# Finding the biaxial strain in the (0001) plane that gives BiTe (P-3m1) a chosen volume per atom

This section describes a search for the biaxial strain in the (0001) plane that brings the volume per atom of BiTe (P-3m1) to 33.949 Å³, within a tolerance of 0.030 Å³. All runs used PBE+D3(BJ) in GPAW. Runs could be performed only at 0, +0.8, +1.6 and +2.4 %.

We started at 0 %, which gives 33.485 Å³.

Our value is too low. We know that stretching a crystal usually gives it more volume, so the next setting to try is +0.8 %, and it yields 33.714 Å³.

A straight line through the last two runs reaches the target at about +1.62 %. The nearest available setting is +1.6 %, which gives 33.938 Å³.

This is within the tolerance, so the search is complete.